## Crystals that contain sulfur screened for a target minimum direct gap

We look for a crystal with a minimum direct gap of 3.52 eV, within 0.09 eV, among 12 crystals that contain sulfur. Candidates are calculated one at a time with PBE0@PBE, using GPAW 26.7.0. The calculations were performed on crystal structures previously relaxed with PBEsol.

The following table gives the mean atomic mass of every candidate. These values are known beforehand.

| candidate | structure | mean atomic mass (u) |
|---|---|---|
| Sr2SO | R-3m | 55.82 |
| AlBiS3 | P2_1/m | 66.43 |
| LiAg3S2 | Ibam | 65.78 |
| Y3AlCdS7 | P6_3 | 52.54 |
| Rb4SnS4 | P-43m | 65.42 |
| Zn4Se3S | Cm | 66.31 |
| Zn6CdHgS8 | P3m1 | 60.11 |
| GeS2 | I-42d | 45.58 |
| Li2H6SeSO10 | P1 | 14.55 |
| Rb2S | antifluorite | 67.67 |
| Ag2HgGeS4 | I-4 | 77.15 |
| Zn2CdS3 | I-4m2 | 56.56 |

Among crystals that contain sulfur, a higher mean atomic mass has mostly gone together with a smaller minimum direct gap in earlier results, and the search uses this to choose the next candidate. The first candidate is Zn6CdHgS8, and its minimum direct gap comes out at 2.55 eV. This is too low, so the next candidate has a lower mean atomic mass: GeS2, whose mean atomic mass is 45.58 u. It gives 4.39 eV. A linear estimate puts the target at a mean atomic mass of about 52.45 u. Of the remaining crystals, Y3AlCdS7 comes closest with 52.54 u, and its calculation gives 4.01 eV. Since the value is too high, the next choice is Zn2CdS3, with a higher mean atomic mass of 56.56 u. The result is 3.48 eV. That value is close enough to 3.52 eV, so this crystal is the one sought, found after four runs.